Biaxial strain in the (0001) plane and the minimum direct gap of Y2Sc5N7 (R-3m)

Calculations with r2SCAN in VASP 6.6.1 show at which biaxial strain in the (0001) plane the minimum direct gap of Y2Sc5N7 (R-3m) comes to 1.01 eV, within 0.01 eV. We can compute results at -2.25, -1.5, -0.75 and 0 %, and at no other setting.

We start at 0 %. The result is 1.15 eV. The search started from an extreme setting. That run gave a value that was too high. All remaining settings therefore lie on one side. The next choice was -0.75 %, which gave 1.13 eV. The value moved the right way but has not reached the target. We continue to -1.5 %. It yields 1.07 eV. The last two runs suggest, on a straight line, about -2.25 %. So the next run is at -2.25 %, the nearest setting. It gives 1.01 eV. The result lies within the tolerance. No further runs are needed.